Finding the strain along [010] under uniaxial stress that gives Ga2O3 (C2/m) a chosen minimum direct gap

Using LDA in CP2K, I searched for the strain along [010] under uniaxial stress at which Ga2O3 (C2/m) has a minimum direct gap of 2.16 eV, with a tolerance of 0.01 eV. Because the available runs cover just 0, +1.2, +2.4 and +3.6 %, the question can only be answered to the resolution of these settings.

I started at +3.6 %, which gives 2.09 eV. The first run used the setting at one end of the available range, and the value it gave was too low. This meant that only the settings on one side of it were left to try, so the next run used +1.2 %, which gave 2.21 eV. A linear estimate based on the last two runs gives about +2.2 %. The nearest available setting is +2.4 %, and there the result is 2.15 eV. This lies close enough to the target of 2.16 eV, and the search was therefore stopped after three runs.